I search for the biaxial strain in the (001) plane at which the density of YGa5Co (P4/mmm) comes to 6.60 g/cm³, accepting a deviation of 0.02 g/cm³. Each run is a PBE calculation in GPAW. Only the following settings can be computed: 0, +1.5, +3 and +4.5 %.

Starting at 0 %, I get 6.74 g/cm³.

The result is too high. I know that stretching a crystal usually lowers its density, so the next setting is +3 %. It gives 6.46 g/cm³.

I draw a straight line through the last two results. It meets the target near +1.5 %, so I run at +1.5 %, the closest setting, and get 6.60 g/cm³.

That is close enough to the target of 6.60 g/cm³, and I stop.